# Searching crystals that contain tungsten for a wanted density of states near the Fermi level

We looked for a crystal among 13 crystals that contain tungsten whose density of states near the Fermi level is 0.49 states/eV per atom, with a tolerance of 0.02 states/eV per atom. Each candidate was calculated in turn with r2SCAN in VASP.

The table below lists the volume per atom of each candidate, taken from earlier calculations.

\begin{tabular}{lrr}
\hline
candidate & structure & volume per atom (Å³) \\
\hline
HfW & CsCl type & 18.3 \\
TiWC & R3m & 12.7 \\
HfTaWC3 & I4mm & 11.2 \\
ZrWSi & P-62m & 16.8 \\
TaRu3W4 & P4/mmm & 15.4 \\
PtRuW2 & Pmm2 & 15.0 \\
TiWSiC3 & P3m1 & 12.1 \\
W2C & Pnnm & 12.5 \\
TiWGe & P-62m & 15.7 \\
W2Mo3 & C2/m & 15.8 \\
TaW & Cmme & 16.9 \\
AlPtW6 & Pm-3 & 15.3 \\
TaGa6W & C2/m & 15.3 \\
\hline
\end{tabular}

For crystals that contain tungsten, a larger volume per atom usually goes along with a higher density of states near the Fermi level, based on earlier results. This helped us choose the next candidate. The first candidate is HfTaWC3, and its density of states near the Fermi level comes out as 0.31 states/eV per atom. Since this is too low, the next candidate should have a larger volume per atom. We chose W2C (12.5 Å³) and got 0.48 states/eV per atom. This matches 0.49 states/eV per atom within the tolerance, so the search is over.